For GaN (wurtzite), the share of Ga replaced by Al is sought at which the effective hole mass comes to 0.66 mₑ (within 0.01 mₑ). The runs use PBE in Quantum ESPRESSO. Only the settings 0, 16.7, 50, 83.3 and 100 % are available for runs.

First run: 50 %, giving 0.59 mₑ. The value is below the target, but one run cannot show the direction. At 16.7 % the result is 0.46 mₑ. The last two runs give a linear estimate of about 68 %. At 83.3 %, the nearest available setting, the result is 0.64 mₑ. The change was in the right direction but too small, so the next run is further on, at 100 %. It gives 0.66 mₑ. That is within the tolerance. The search stops here, after four runs.